The task is to find, among 12 films that contain zirconium, one whose density of states near the Fermi level is 1.179 states/eV per atom within 0.030 states/eV per atom. The density of states near the Fermi level comes from PBEsol calculations in Quantum ESPRESSO, run for one candidate at a time.

Here is the mean nearest-neighbour distance of each candidate, taken from earlier calculations:

| candidate | crystal structure | film | mean nearest-neighbour distance (Å) |
|---|---|---|---|
| ZrHfCN(010) | P2_1/m | 6.5 Å | 2.134 |
| Zr2HfCN2(10-10) | P-3m1 | 8.4 Å | 2.137 |
| Zr2HfN3(10-10) | P-3m1 | 5.5 Å | 2.072 |
| Zr2Ti2CrN5(010) | Immm | 8.7 Å | 2.091 |
| ZrNiSi2(100) | Pmn2_1 | 9.6 Å | 2.416 |
| ZrTiSi2(100) | Pmn2_1 | 5.6 Å | 2.485 |
| ZrHfN2(001) | I4_1/amd | 4.5 Å | 2.196 |
| Zr4ZnPt(100) | C2/m | 5.4 Å | 2.755 |
| Zr2Si(101) | I4/mcm | 6.2 Å | 2.703 |
| ZrRuAs(10-10) | P-62m | 17.0 Å | 2.576 |
| Zr2CS(11-20) | P6_3/mmc | 8.5 Å | 2.317 |
| ZrB2(11-20) | P6/mmm | 7.9 Å | 2.002 |

Earlier results for films that contain zirconium show that those with a larger mean nearest-neighbour distance mostly have a higher density of states near the Fermi level. That guides the choice of the next candidate.

The first candidate is Zr4ZnPt(100), with a density of states near the Fermi level of 1.465 states/eV per atom. Too high. The next candidate is ZrRuAs(10-10), whose mean nearest-neighbour distance is smaller at 2.576 Å, and it gives 0.680 states/eV per atom. Linearly, the last two results point to a mean nearest-neighbour distance near 2.690 Å. The next candidate is Zr2Si(101), whose mean nearest-neighbour distance of 2.703 Å is nearest, and it gives 1.056 states/eV per atom. After three runs, the search ends without a match. Going by the results so far and the rule that guided the search, the crystal we want should have a mean nearest-neighbour distance between 2.703 Å and 2.755 Å, but none of the untried candidates falls in that window. The closest result was that of Zr2Si(101), at 1.056 states/eV per atom.